At which pressure does the volume per atom of Si5Ge3 (Cmm2) come to 21.135 Å³, within 0.070 Å³? We find out with PBE in GPAW. Our data set gives results at 0, 2, 4 and 6 GPa only.

At 4 GPa the calculation gives 20.695 Å³. Our current result is too low. Because pressure lowers the volume per atom, we choose 0 GPa next. That run gives 21.670 Å³. The linear estimate from the last two runs is about 2.2 GPa. The nearest setting we can use is 2 GPa. The result is 21.153 Å³. This lies within the tolerance of the target, so the search ends.